### Selection of a crystal with a required static permittivity from crystals with the zinc-blende structure

The aim is to identify, among 14 crystals with the zinc-blende structure, one whose static permittivity equals 10.51 within 0.20. Each candidate is calculated separately in VASP 6.6.1 using PBE.

Previous calculations give the following values of the minimum direct gap for the candidates.

```
candidate  minimum direct gap (eV)
ScP                           1.62
AlP                           3.09
CaS                           3.77
ScAs                          1.57
BAs                           3.25
GaP                           1.59
BSb                           2.43
BeO                           7.37
AlAs                          1.76
BN                            8.78
SiC                           4.53
TlF                           3.18
BeSe                          4.21
ScN                           2.42
```

The search is guided by earlier results for crystals with the zinc-blende structure: in these, a larger minimum direct gap is mostly accompanied by a lower static permittivity.

Calculated first, ScP gives a static permittivity of 12.77. That is too high, so the next candidate has a larger minimum direct gap: CaS, at 3.77 eV. It gives 6.33. The straight line defined by the last two results meets the target at a minimum direct gap of approximately 2.37 eV. The next calculation is therefore for ScN, whose minimum direct gap of 2.42 eV is the closest available, and it gives 13.41. Linear estimation from the two latest results points to a minimum direct gap near 2.97 eV. The remaining candidate closest to this is AlP (3.09 eV), for which the result is 10.41. The deviation from the target is within the tolerance, which identifies this crystal as the one sought.